Of 11 crystals of space group P-4m2, we looked for one with a longitudinal speed of sound of 4.6 km/s to within 0.1 km/s, calculating the longitudinal speed of sound with r2SCAN in the unnamed plane-wave code for one candidate at a time.

Earlier calculations had given the volume per atom for every candidate, as listed below.

```
candidate   volume per atom (Å³)
Ti2Pt2SiGe                 17.18
GePb2C                     25.00
SiGe3                      22.04
Th2AsPTe2                  27.15
GeSn2C                     21.87
Ga2SbAs                    25.72
V2Fe2BiSb                  16.43
AlInAs2                    25.49
Hg2TeS                     30.58
Lu2O3                      14.64
Ga2SbP                     24.29
```

Among crystals of space group P-4m2, earlier results had shown that the longitudinal speed of sound was mostly lower where the volume per atom was larger. We used this to pick candidates.

The longitudinal speed of sound of Hg2TeS, the first candidate, was 2.8 km/s. The value fell short of the target, so we moved to a smaller volume per atom and took SiGe3 (22.04 Å³), which gave 5.8 km/s. The linear estimate pointed to a volume per atom of about 25.46 Å³. Among the remaining candidates, AlInAs2 was nearest with 25.49 Å³, and it gave 4.9 km/s. A linear estimate from the last two results gave a volume per atom of about 26.64 Å³. The closest remaining candidate was Th2AsPTe2 (27.15 Å³), which gave 3.9 km/s. From a straight line through the two latest results, the target lay near a volume per atom of 25.99 Å³. We took Ga2SbAs, at 25.72 Å³, and obtained 4.6 km/s. This was the crystal being looked for, and the search ended there.